The electron affinity of Sc2O3 (P-3m1) as a function of thickness of a film with (0001) faces: locating a target value

The aim here is to find the thickness of a film with (0001) faces at which the electron affinity of Sc2O3 (P-3m1) comes to 3.633 eV, within 0.005 eV. Each step is an LDA calculation run in CP2K 2026.2. Note for reference: the atomic positions and cells were relaxed with PBEsol before these calculations were run. Since calculations could be done at 5.5, 11.1, 16.6 and 22.2 Å only, the question must be answered among these values.

The search opens with a run at 16.6 Å, which gives 3.732 eV. This is too high, and a single run does not tell us which way to move, so a second run is made at 5.5 Å. It gives 3.630 eV. Since this is within the tolerance of the target value, the search is complete after two runs.